**Adjusting the pressure to reach a target lattice parameter a in MgZn3Cd2O6 (Cm)**

At which pressure does the lattice parameter a of MgZn3Cd2O6 (Cm) reach 12.1237 Å? We allow a tolerance of 0.0090 Å and find the answer with PBEsol calculations in VASP 6.6.1. Before we look for an answer, keep in mind that calculations can only be run at a fixed set of settings, namely 0, 5, 10 and 15 GPa.

The search starts at 0 GPa, where the result is 12.3533 Å. At this point the result is too high. Here a basic fact helps us: pressure usually shortens the lattice parameters. Following it, we choose 10 GPa for the next run and obtain 12.1424 Å. The value moved toward the target without reaching it. The next run goes further, to 15 GPa, and gives 12.1196 Å. We have reached 12.1237 Å within the tolerance, and the search ends here. If we want exactly 12.1237 Å, interpolating between the runs gives a setting of about 14.10 GPa.